The question here is at which biaxial strain in the (010) plane the band gap of YTlSeO (Pmm2) reaches 0.54 eV, within 0.01 eV. I answered it with PBE calculations in VASP 6.6.1. We were limited to runs at -0.8, 0, +0.8 and +1.6 %.

The first calculation is at 0 %. The result is 0.52 eV. This value is too low. One run does not show which way to go. So a second run is made at +0.8 %. It gives 0.58 eV. The target of 0.54 eV cannot be met with the available settings. It lies between the results of the neighbours 0 % and +0.8 %. Both results are outside the tolerance. The nearest is 0 %, at 0.52 eV. The target would be reached at about +0.27 % on a straight line between them.